**Which of the crystals that contain gold has the formation energy we want**

We're looking through 11 crystals that contain gold for a formation energy of -0.2541 eV/atom, with a tolerance of 0.0300 eV/atom. The formation energy of each candidate is calculated with r2SCAN in the unnamed plane-wave code as we go. The table gives the mean atomic mass for all the candidates, known beforehand.

| candidate | mean atomic mass (u) |
|---|---|
| In3Au2 (P-3m1) | 148 |
| CuAu3 (Cmmm) | 164 |
| NbAu3 (P4/mmm) | 171 |
| AgAu (P3m1) | 152 |
| LuAuGe (P6_3mc) | 148 |
| Ag3Au2 (R-3m) | 144 |
| Ga3In5Au4 (P-43m) | 131 |
| Al2AuPt (P2_1/c) | 112 |
| AuPt2 (C2/c) | 196 |
| AuHg3 (Pm-3n) | 200 |
| AuBi4 (Ccce) | 207 |

Because earlier results for crystals that contain gold show a higher mean atomic mass mostly paired with a higher formation energy, the mean atomic mass guides which candidate to try. The search opens with Al2AuPt, with a formation energy of -0.7372 eV/atom. Below the target. Next is AgAu, whose mean atomic mass is higher at 152 u, giving -0.0363 eV/atom. A linear estimate from the last two results suggests a mean atomic mass of roughly 140 u. The nearest remaining candidate is Ag3Au2, with 144 u, and it gives -0.0466 eV/atom. That is too high, so a crystal with a lower mean atomic mass comes next: Ga3In5Au4, with a mean atomic mass of 131 u. It gives -0.2447 eV/atom. This is the crystal that meets -0.2541 eV/atom, and we stop.